**Reaching a target mean nearest-neighbour distance for Si2GeSnO8 (Immm) by adjusting the shear strain between [001] and [100]**

Our task concerns Si2GeSnO8 (Immm). We look for the shear strain between [001] and [100] at which its mean nearest-neighbour distance is 1.815 Å, within 0.001 Å. The calculations use PBEsol and run in VASP. Keep in mind that only a few settings are available. They are 0, +1.5, +3 and +4.5 %.

At 0 %, the first calculation yields 1.826 Å. The first run sat at one end of the range of settings, and its result came out too high. That leaves settings on one side only. The next run, at +1.5 %, gives 1.823 Å. From the last two runs, a linear estimate gives about +5.5 %. The nearest available setting is +4.5 %. It yields 1.815 Å. That is what we wanted. The target of 1.815 Å is reached within the tolerance, and the search ends after three runs.

The table below lists every run described above, in the order in which it was made.

\begin{tabular}{lr}
\hline
strain (\%) & mean nearest-neighbour distance (Å) \\
\hline
0 & 1.826 \\
1.5 & 1.823 \\
4.5 & 1.815 \\
\hline
\end{tabular}